The aim is the biaxial strain in its plane at which the density of states near the Fermi level of HfTaSe2S2 (single layer) comes to 0.316 states/eV per atom, within 0.006 states/eV per atom. The runs use PBEsol in Quantum ESPRESSO. No setting other than 0, +1.2, +2.4 and +4.8 % can be run.

Starting at +2.4 %, the value is 0.366 states/eV per atom. Above the target, and with one run the way to go is unclear. The run at +4.8 % gives 0.445 states/eV per atom. A straight line through the last two runs reaches the target at about +0.9 %. The nearest available setting, +1.2 %, gives 0.339 states/eV per atom. Drawing a straight line through the last two points puts the target near +0.4 %. At 0 %, the nearest available setting, the value is 0.320 states/eV per atom. That result meets the target of 0.316 states/eV per atom within the tolerance. The search stops after four runs.